This search looks for the biaxial strain in the (010) plane that brings the volume per atom of Si3Ge2SnC2 (Cm) to 15.823 Å³. A deviation of up to 0.020 Å³ is accepted. All runs use GFN1-xTB in tblite 0.8.0. Calculations could be carried out at -1, -0.5, 0, +0.5 and +1 % and at no other settings.

We begin at 0 %. The result is 16.055 Å³.

The value obtained so far is too high. Since stretching a crystal usually gives it more volume, the search moves to −0.5 %. This run gives 15.942 Å³.

The last two runs suggest, on a straight line, a setting of about −1.03 %. The closest available choice is −1 %, which gives 15.820 Å³.

This is close enough to the target value of 15.823 Å³. The search therefore ends.